For AlBN2 (R3m), the pressure required to bring the birefringence to -0.0084, within 0.0005, was established by a series of LDA calculations with Quantum ESPRESSO. The structures used here were obtained from a preceding relaxation with PBEsol. Only the settings 0, 2.5, 5 and 10 GPa could be sampled in the calculations.

At 0 GPa, a value of -0.0109 was obtained. The first run was performed at an end of the range of settings and fell short of the target. The remaining candidates therefore lay on one side only, and the calculation was repeated with 5 GPa, giving -0.0062. The target is reached at about 2.7 GPa according to a straight line through the last two results. At 2.5 GPa, the closest available setting, -0.0084 was found. The target of -0.0084 is thus met within the tolerance, and the search was concluded after three runs.